Search over pressure for a target lattice parameter a in Zr2Ni (I4/mcm)

This search looks for the pressure that brings the lattice parameter a of Zr2Ni (I4/mcm) to 6.3445 Å within 0.0040 Å. All runs use PBEsol in Quantum ESPRESSO 7.5. Only the settings 0, 2, 4 and 6 GPa were available for the runs.

With the setting at 0 GPa, the first result is 6.4254 Å. The value so far is too high. Since pressure usually shortens the lattice parameters, the next setting is 4 GPa, which gives 6.3702 Å. Drawing a straight line through the last two results puts the target at about 5.9 GPa. Of the available settings, 6 GPa is nearest, and it gives 6.3445 Å. With this value inside the tolerance, the search stops after three runs.